This record follows a search for the share of S replaced by Se that brings the mean nearest-neighbour distance of HfSnS4 (single layer) to 2.70 Å, within 0.01 Å. All runs used PBE in VASP 6.6.1. Calculations are available only at the following settings: 0, 25, 50, 75 and 100 %.

The first run, at 75 %, gives 2.65 Å. That is too low, and one run alone does not show which way to go, so a second run is made at 100 %. It gives 2.71 Å. That is close enough to the target of 2.70 Å, and the search ends after two runs. Interpolation between the runs places an exact 2.70 Å at about 95.8 %.